The question here is at which biaxial strain in the (0001) plane the volume per atom of GeC (P3m1) reaches 11.04 Å³, within 0.04 Å³. Calculations with SevenNet-l3i5+D3(BJ) in SevenNet 0.13.0 answer it. One thing to be aware of is that the setting cannot be varied freely. Runs are possible at -4.5, -3, -1.5 and 0 % and at no other values.

Starting at 0 %, the value is 11.92 Å³. The current result is too high, and stretching a crystal usually gives it more volume. Putting those two together, the next setting to try was -1.5 %. It gave 11.62 Å³.

The last two points, joined by a straight line, hit the target at about -4.4 %. The nearest setting to that is -4.5 %, which comes out at 11.06 Å³. This result is within the tolerance, which ends the search.

If it helps, this table lists each run from the first to the last.

| strain (%) | volume per atom (Å³) |
|---|---|
| 0 | 11.92 |
| -1.5 | 11.62 |
| -4.5 | 11.06 |